**The ionisation energy across films that contain indium and the choice of a candidate**

The aim of this numerical experiment is to find, among 9 films that contain indium, one whose ionisation energy is 4.724 eV within 0.060 eV. The ionisation energy is calculated with PBE in VASP 6.6.1, one candidate at a time.

For each candidate, the band gap is already known from previous calculations, as the table shows.

| candidate | crystal structure | film | band gap (eV) |
|---|---|---|---|
| YSc3Al2In3N9(010) | – | 7 Å, Al at the surface | 0.762 |
| ScGaIn2O6(11-20) | P-6m2 | 3.4 Å | 2.062 |
| Ga3InP4(11-20) | P3m1 | 4.0 Å | 1.962 |
| InCuO2(11-20) | P6_3/mmc | 6.7 Å | 0.289 |
| AlIn2As2P(010) | Cm | 8.4 Å | 1.262 |
| YInN2(100) | P4/nmm | 3.4 Å | 0.709 |
| ScInN2(11-20) | R-3m | 9.9 Å | 0.390 |
| GaInBAs3(11-20) | P3m1 | 5.9 Å | 0.196 |
| Ga2In2AsP3(11-20) | R3m | 8.2 Å | 1.315 |

Since earlier results for films that contain indium show a higher ionisation energy mostly accompanying a larger band gap, this relation serves as a guide in the search. The first candidate is AlIn2As2P(010), for which the ionisation energy comes out as 5.196 eV. Since the result lies above the target, we turn to a crystal with a smaller band gap, namely YInN2(100) at 0.709 eV. It gives 4.071 eV. Because the last result is too low, we move to YSc3Al2In3N9(010), whose band gap of 0.762 eV is larger. The calculation yields 4.674 eV. This crystal thus meets the target within the tolerance, which concludes the search after three runs.